Task: find the pressure that gives HfTi3Nb2N6 (P3m1) a density of 7.988 g/cm³, within 0.009 g/cm³. The answer comes from CHGNet 0.3.0 calculations done in the chgnet package. Runs can only be done at 0, 2, 4 and 6 GPa.

The first run, at 0 GPa, gives 7.874 g/cm³.

So far the result is too low. It is known that pressure raises the density. This points to 4 GPa as the next setting, which gives 7.992 g/cm³.

This result is close enough to the target, so no further run is needed.